At which pressure does the lattice parameter a of Y2GaIn2As (Amm2) reach 5.9952 Å, within 0.0020 Å? Calculations with PBE in VASP answer the question. Calculations are available only at 0, 0.5, 1 and 1.5 GPa.

A first run at 0 GPa yields 6.0248 Å. So far the value is too high. It is known that pressure usually shortens the lattice parameters, and this points to 0.5 GPa as the next setting. The calculation there gives 6.0146 Å. On a straight line through the last two runs, the target falls at roughly 1.45 GPa. The next run is therefore at 1.5 GPa, which gives 5.9945 Å. The result is within the tolerance, and with that the search is complete after three runs.